Finding a crystal with a chosen surface energy among films with (10-11) faces

Target: surface energy of 1.24 J/m² ± 0.05 J/m² among 14 films with (10-11) faces. Candidates are calculated one by one with SevenNet-0 in SevenNet 0.13.0. Known mean nearest-neighbour distances of the candidates, from earlier calculations:

```
candidate,crystal structure,film,mean nearest-neighbour distance (Å)
Al3Cu2(10-11),R-3m,9.8 Å,2.49
MgSiO3(10-11),R-3,7.9 Å,1.78
Sc2O3(10-11),P-3m1,10.3 Å,2.00
CaMg2Sb2(10-11),P-3m1,10.6 Å,2.90
Hf2CN4(10-11),P-3m1,14.2 Å,1.72
La2O3(10-11),P-3m1,8.9 Å,2.31
TiB2(10-11),P6/mmm,12.1 Å,1.93
Al2O3(10-11),R-3c,6.0 Å,1.82
Bi(10-11),R-3m,11.3 Å,3.08
IrTe2(10-11),CdI2 type,8.6 Å,2.63
LaAl2Pb2(10-11),P-3m1,7.3 Å,2.99
CaZn2Sb2(10-11),P-3m1,6.9 Å,2.75
CaSnO3(10-11),R-3,13.6 Å,2.10
In2O3(10-11),R-3c,6.9 Å,2.13
```

The choice of candidates follows a trend seen earlier for films with (10-11) faces. Those with a larger mean nearest-neighbour distance mostly have a lower surface energy. The search starts at CaMg2Sb2(10-11), which gives a surface energy of 0.54 J/m². The result is too low. Moving to a smaller mean nearest-neighbour distance, La2O3(10-11) at 2.31 Å gives 0.82 J/m². Too low. Sc2O3(10-11), whose mean nearest-neighbour distance is 2.00 Å, is smaller in mean nearest-neighbour distance and gives 1.45 J/m². A linear estimate puts the target at a mean nearest-neighbour distance of about 2.10 Å. CaSnO3(10-11) comes nearest with 2.10 Å and yields 1.22 J/m². This crystal is the one that was looked for, and the search ends.